# Finding the strain along [110] under uniaxial stress that gives SiO2 (rutile) a target volume per atom

This section searches for the strain along [110] under uniaxial stress at which SiO2 (rutile) has a volume per atom of 7.70 Å³, within 0.01 Å³. The runs use BKS in LAMMPS. Results are available for -2, -1, 0, +1 and +2 %, and nowhere in between.

A first calculation at 0 % yields 7.63 Å³. The value so far is too low. Since stretching a crystal usually gives it more volume, the next run uses +2 %, which gives 7.72 Å³. The target lies between the results at 0 % and +2 %, so the next run is at +1 %, between the two. It gives 7.67 Å³. No setting meets the tolerance. The target of 7.70 Å³ lies between the results for +1 % and +2 %, which are neighbouring settings, but neither is close enough. The closer one is +2 %, with 7.72 Å³. A straight line between the two results reaches the target at about +1.6 %.